Searching crystals of four elements for a target band gap

Which of these 12 crystals of four elements has a band gap of 6.61 eV, give or take 0.20 eV? We go through them one by one, computing the band gap with HSE06 in VASP. Before any of this, the structures had been relaxed with a different method, PBEsol.

We already know the mean atomic mass of all the candidates:

\begin{tabular}{lr}
\hline
candidate & mean atomic mass (u) \\
\hline
Al4Sb2AsP (P-42m) & 57 \\
Ba2CeSnO6 (P4/mmm) & 63 \\
Ge4Bi3SbSe10 (Pm) & 102 \\
BaAlSiH (P3m1) & 48 \\
CeBiS2O (P4/nmm) & 86 \\
Hf2TiSiO8 (Imm2) & 47 \\
MgCdHgS3 (P3m1) & 72 \\
TaNbAl2O8 (Imm2) & 38 \\
K2Mg2SbP (Imma) & 47 \\
LaCN2Cl (P2\_1/m) & 43 \\
HfRuSn2O6 (P4/mmm) & 61 \\
KH2ClO (Cmcm) & 19 \\
\hline
\end{tabular}

So, going by earlier results for crystals of four elements, a higher mean atomic mass mostly means a smaller band gap, and that is how the candidate is chosen.

We start with Hf2TiSiO8, and its band gap comes out as 3.92 eV. Since that is too low, TaNbAl2O8, with a lower mean atomic mass of 38 u, is next. Result: 3.83 eV. The result for TaNbAl2O8 moved away from the target, against the rule of thumb, so the mean atomic mass isn't the whole story. Still, the search goes on. Since that is too low, KH2ClO, with a lower mean atomic mass of 19 u, is next. Result: 6.60 eV. This is the one we wanted, and the search ends after three runs.